Finding the pressure at which Hf2Nb (P-3m1) has a desired mean nearest-neighbour distance

Calculations with MACE-MPA-0 in MACE 0.3.16 were used to locate the pressure at which the mean nearest-neighbour distance of Hf2Nb (P-3m1) came to 2.959 Å, within 0.001 Å. Only the settings 0, 1, 2 and 4 GPa were available for the calculations.

A first calculation was performed at 1 GPa and yielded 2.975 Å.

The next step followed from the fact that pressure usually brings the atoms closer together. Given that the value so far was too high, 4 GPa was evaluated and produced 2.959 Å.

With this value within the tolerance, the search ended.